The task is to pick out, among 9 crystals that contain tellurium, one with a band gap of 1.07 eV, within 0.03 eV. Each candidate is calculated in turn with PBEsol+D3(BJ) in VASP. All values refer to crystal structures that were relaxed beforehand with PBE.

For every candidate, the mean atomic mass is known in advance and given in the following table.

```
candidate	structure	mean atomic mass (u)
K4PbTeC	R3m	71.9
Na4PbTeC	R3m	62.7
CdTe	wurtzite	120.0
Hg5Te3Se2	R3m	154.4
Ca2TeSe	R-3m	71.7
Zn7Te2Se2S3	Imm2	69.1
ZnCdTe2	R3m	108.2
Cd7Te2Se2S3	Imm2	92.6
Cs4PbTeC	R3m	125.5
```

Earlier results for crystals that contain tellurium offer a useful guide: among them, a higher mean atomic mass mostly goes with a smaller band gap. That pattern shapes the choice of which candidate to try.

For CdTe, the first crystal tried, the result is 0.50 eV. The result falls short, which calls for a crystal with a lower mean atomic mass. The choice falls on K4PbTeC, at 71.9 u, and the calculation gives 1.08 eV. With that, the target of 1.07 eV is met within the tolerance, and the search has found its crystal after two runs.